The share of Ti replaced by Sn giving MgTi2O5 (Cmcm) a formation energy of -2.7955 eV/atom (within 0.0600 eV/atom) is sought. Each run uses LDA in Quantum ESPRESSO. Runs are available only at 0, 25, 50, 75 and 100 %.

Run 1, at 75 %: -2.4869 eV/atom. Too high. One run does not show the direction, so a second run at 25 %: -3.0628 eV/atom.

A line through the last two results gives about 48 %. Nearest setting is 50 %, result -2.7656 eV/atom. This is within the tolerance around the target of -2.7955 eV/atom, so the search ends here after three runs.